Which of 10 crystals of the CsCl type has a Fermi velocity of 3.722 ×10⁵ m/s, within 0.400 ×10⁵ m/s? Calculations with r2SCAN in the unnamed code are run for one candidate at a time. Before these calculations, all structures had been relaxed with PBEsol.

For each candidate the mean atomic mass is known in advance, as listed below.

```
candidate,mean atomic mass (u)
LaZn,102.14
TiAl,37.42
TiMo,71.91
InGe,93.72
CoPt,127.01
CoCu,61.24
ZnAu,131.18
ScPt,120.02
InRh,108.86
InSn,116.76
```

For crystals of the CsCl type, those with a higher mean atomic mass have mostly shown a higher Fermi velocity in earlier results. The choice of the next candidate follows this pattern. The calculation begins with InGe and yields 12.919 ×10⁵ m/s. Since the result is too high, a candidate with a lower mean atomic mass is chosen. CoCu has a mean atomic mass of 61.24 u and gives 3.615 ×10⁵ m/s. With this result the sought crystal is found. The search is complete.